**Picking one of the crystals of three elements by its band gap**

The goal is to find which of 9 crystals of three elements has a band gap of 1.374 eV, within 0.100 eV. The band gap is calculated with r2SCAN in the unnamed plane-wave code, one candidate at a time.

The next table shows one value per candidate. It is the mean nearest-neighbour distance, taken from earlier calculations.

| candidate | structure | mean nearest-neighbour distance (Å) |
|---|---|---|
| Cd4Te3Se | P-43m | 2.7444 |
| MgAs2O6 | C2/m | 1.7185 |
| CuAg11Sn4 | Fmm2 | 2.9036 |
| MnWO4 | P2/c | 1.8838 |
| TaAl2Ni | I4/mmm | 2.6646 |
| TiWN | P3m1 | 2.0873 |
| Ni2SnBi | P-6m2 | 2.5767 |
| TaGaO4 | I4_1/amd | 1.8386 |
| Tl2SeS | Ima2 | 2.8197 |

We use a trend to guide the search. For crystals of three elements, earlier results link a larger mean nearest-neighbour distance to a smaller band gap in most cases. First, TiWN is calculated. The result is 0.000 eV. Since the value is too low, the search moves to a smaller mean nearest-neighbour distance. The next candidate is MgAs2O6, with 1.7185 Å. It gives 3.266 eV. A straight line through the last two results puts the target at a mean nearest-neighbour distance of about 1.9321 Å. Of the remaining candidates, MnWO4 comes nearest, with 1.8838 Å. It gives 1.429 eV. The target of 1.374 eV is met within the tolerance. The search over crystals took three runs.